At which share of Mo replaced by Ta does the lattice parameter c of WMo3 (Immm) reach 8.8781 Å, within 0.0030 Å? PBEsol calculations in VASP 6.6.1 answer this. Only 0, 3.7, 6.67 and 16.67 % are available as settings for the runs.

The first run, at 6.67 %, gives 8.9040 Å. The value is too high. A single run cannot show the direction, so a second run at 0 % follows and gives 8.8769 Å. That is close enough to the target 8.8781 Å, and the search ends. It takes two runs in total.